The aim was to find the biaxial strain in the (001) plane at which the strain normal to the plane of SrHfO3 (Imma) reached 1.9 %, within 0.2 %. This was answered with PBE calculations in VASP. The set of settings was fixed in advance at -3, -1.5, +1.5 and +3 %, so runs could be made at these values only.

A first run at -1.5 % gave 0.9 %.

The value so far was too low. Since a crystal that is stretched in a plane usually gets thinner across it, the next run used -3 %, which gave 1.9 %.

This was close enough to 1.9 %, and the search was closed after two runs.